# Search for the pressure that gives MgZn2O3 (P-3m1) a target lattice parameter c

For MgZn2O3 (P-3m1), the pressure is varied until the lattice parameter c equals 7.399 Å within 0.008 Å. All runs use PBE in the unnamed code. No settings other than 0, 3, 6, 9 and 12 GPa are available for runs.

The search begins at 12 GPa, which gives 7.279 Å. So far the result is too low. It is known that pressure usually shortens the lattice parameters. The next setting was therefore 6 GPa, which gave 7.353 Å. A linear estimate from the last two runs puts the target near 2.3 GPa. The closest setting available is 3 GPa, which gives 7.394 Å. The target is reached within the tolerance, and the search is stopped.